A crystal with a mean nearest-neighbour distance of 3.38 Å, within 0.04 Å, is sought among 12 crystals of three elements. One candidate at a time is calculated with r2SCAN in VASP.

The mean atomic mass of each candidate is already known and is listed below.

\begin{tabular}{lrr}
\hline
candidate & structure & mean atomic mass (u) \\
\hline
Ba2HfSe4 & I4/mmm & 109.9 \\
WCO & C2/m & 70.6 \\
Cu3AsS4 & I-42m & 49.2 \\
La2Mg3Cd5 & Amm2 & 91.3 \\
Zn3CdO4 & Pm-3m & 46.6 \\
Lu2Si2O7 & C2/m & 47.1 \\
CsSnI3 & cubic perovskite & 126.5 \\
AlGaO3 & Cm & 28.9 \\
Ba2CdSe3 & Pnma & 104.0 \\
Hf4Ti4C5 & C2/m & 74.3 \\
FePdTe2 & P-3m1 & 104.4 \\
PdPtSi & Amm2 & 109.9 \\
\hline
\end{tabular}

The choice of candidates is guided by earlier results for crystals of three elements. In these, the mean nearest-neighbour distance is mostly larger when the mean atomic mass is higher.

1. The search starts with PdPtSi, which gives 2.45 Å.
2. The result is below the target. A higher mean atomic mass is chosen next: CsSnI3, with 126.5 u, which gives 3.38 Å.

This crystal is the one that was sought. Its value matches the target of 3.38 Å within the tolerance.